Finding the biaxial strain in the (001) plane that gives Ba2ZrSnO6 (P4/mmm) a target density

I wanted to find the biaxial strain in the (001) plane at which Ba2ZrSnO6 (P4/mmm) has a density of 6.72 g/cm³, give or take 0.02 g/cm³, and used PBEsol in VASP 6.6.1 to get there. The only settings I can do runs at are -2.4, -1.2, 0, +1.2 and +2.4 %.

First I tried +2.4 %. That gives 6.49 g/cm³. The current value is too low. I went to +1.2 % because stretching a crystal usually lowers its density, and that run returned 6.61 g/cm³. The straight line through the last two results hits the target around +0.1 %. The closest setting is 0 %, and that gives 6.73 g/cm³. This is close enough to 6.72 g/cm³, so no further runs were needed.